The aim is to find the pressure at which the volume per atom of TiSi2GeO8 (P3m1) reaches 18.132 Å³, within 0.100 Å³. This is determined by calculations with rSCAN in VASP. Only the settings 0, 5, 10, 15 and 20 GPa can be used for the runs.

The search was started at 0 GPa, where a value of 19.412 Å³ was obtained. Because pressure lowers the volume per atom, a result that is too high indicates on which side the next setting lies. 5 GPa was therefore run, giving 18.715 Å³. From a straight line through the last two points, the target is expected at approximately 9.2 GPa, so the nearest available setting, 10 GPa, was used next, giving 18.114 Å³. The target of 18.132 Å³ is thereby met within the tolerance, and the search was stopped.